Target: a formation energy of −0.914 eV/atom, within 0.060 eV/atom. Candidates: 8 crystals of three elements. Method: LDA in CP2K, one candidate per run. The table lists the mean nearest-neighbour distance for each candidate, taken from earlier calculations.

| candidate | structure | mean nearest-neighbour distance (Å) |
|---|---|---|
| ScAl3N4 | P-43m | 1.9156 |
| Hg5Te4S | Imm2 | 2.6855 |
| CaSO4 | Cmcm | 1.6219 |
| GaCuS2 | Pmn2_1 | 2.3635 |
| Zn7SeS6 | Imm2 | 2.3054 |
| Cd3PbS4 | Pm-3m | 2.7461 |
| Si7Ge3Sn2 | Cm | 2.3918 |
| Cd2SeS | Cm | 2.5416 |

Among crystals of three elements, earlier results link a larger mean nearest-neighbour distance to a higher formation energy in most cases. The search uses this.

The search starts with ScAl3N4, which gives −1.739 eV/atom. Since the result lies below the target, Zn7SeS6 comes next, with a larger mean nearest-neighbour distance of 2.3054 Å. Its value is −0.904 eV/atom. This crystal fits the target, and no further candidates are needed.